The question is which share of Ba replaced by Ca gives Ba3PbO (Pm-3m) a maximum zone-centre vibration frequency of 249 cm⁻¹, allowing 7 cm⁻¹. It is settled by MACE-MPA-0 calculations in MACE. Calculations are available only at the following settings: 0, 33.3, 66.7 and 100 %.

The search begins at 0 %, with a result of 109 cm⁻¹. Too low a value at the very first setting, which lies at one end of the range, leaves settings on one side only. Of these, 66.7 % is tried next and gives 230 cm⁻¹. A further step in the same direction, to 100 %, returns 250 cm⁻¹. With that, the result lies within the tolerance, and the search stops after three runs. For exactly 249 cm⁻¹, interpolating between runs gives a setting of about 98.3 %.